# Locating a crystal with a set maximum zone-centre phonon frequency without LO shift among crystals of space group I-42m

Among 12 crystals of space group I-42m, one with a maximum zone-centre phonon frequency without LO shift of 338.17 cm⁻¹ (tolerance 30.00 cm⁻¹) is sought. Candidates are calculated one by one using PBEsol in GPAW 26.7.0.

The table below gives the mean atomic mass of every candidate, known in advance.

```
candidate	mean atomic mass (u)
Rb2GaInSe4	83.92
K2HgSnTe4	113.49
Rb2ScInSe4	80.82
Cs2HgSnTe4	136.94
Si3Ge4Sn	61.69
Cs2GaInSe4	95.78
In4SbP3	84.25
Rb2HgSnTe4	125.08
MgCd2HgSe4	95.70
NaLaTi2O6	35.36
Mg2InCuS4	44.40
BaSrHf2O6	67.79
```

Guiding rule, from earlier results for crystals of space group I-42m: the mean atomic mass and the maximum zone-centre phonon frequency without LO shift mostly move in opposite directions, so a higher mean atomic mass points to a lower maximum zone-centre phonon frequency without LO shift. Starting with NaLaTi2O6, the calculated maximum zone-centre phonon frequency without LO shift is 820.27 cm⁻¹. This is too high, so a crystal with a higher mean atomic mass is next: Cs2GaInSe4, with 95.78 u. It gives 248.93 cm⁻¹. Linear estimate from the last two points: mean atomic mass about 86.34 u. The closest remaining candidate is In4SbP3, at 84.25 u, which yields 320.94 cm⁻¹. The search ends here with this crystal. Total: three runs.